In this section I look among 11 crystals of four elements for one whose Young's modulus is 161 GPa, to within 9 GPa. Each candidate was calculated in turn with PET-MAD-S 1.6, using UPET.

For each candidate I already have the volume per atom from previous calculations, which the following table lists.

| candidate | volume per atom (Å³) |
|---|---|
| Zn3Hg2Se2S3 (R3m) | 23.294 |
| BaSr2Sc2S6 (I4mm) | 26.256 |
| AlGa3SbP3 (Pmm2) | 22.262 |
| BaHfMoO6 (F-43m) | 14.300 |
| Hf3NbC2N2 (Cm) | 11.839 |
| LuCuHgAs2 (P3m1) | 21.856 |
| Mg2Cd2TeS3 (Pm) | 26.345 |
| HfAlN2F (P-6m2) | 11.299 |
| Mg2CdTe2Se (P3m1) | 31.642 |
| ZrHfTa2Si2 (Fmm2) | 17.306 |
| Cs2SnPbI6 (P4/mmm) | 49.716 |

Among crystals of four elements, a larger volume per atom has mostly gone together with a lower Young's modulus in earlier results, and I let this guide my choice.

A first calculation, for BaHfMoO6, gives 261 GPa. Since the value exceeds the target, the next candidate should have a larger volume per atom. I chose Zn3Hg2Se2S3 (23.294 Å³) and obtained 61 GPa. A linear estimate from the last two results places the target near a volume per atom of 18.797 Å³. The closest remaining candidate is ZrHfTa2Si2 (17.306 Å³), which gives 229 GPa. From the last two results, a linear estimate gives a volume per atom of about 19.730 Å³ for the target. The candidate left with the closest volume per atom is LuCuHgAs2 (21.856 Å³), and it gives 75 GPa. In all, I made four runs in this search. On the evidence of those runs and of the rule by which candidates were chosen, the crystal I was seeking should have a volume per atom between 17.306 Å³ and 21.856 Å³, but no candidate left untried lies in that interval. The closest value among my results was 229 GPa, obtained for ZrHfTa2Si2.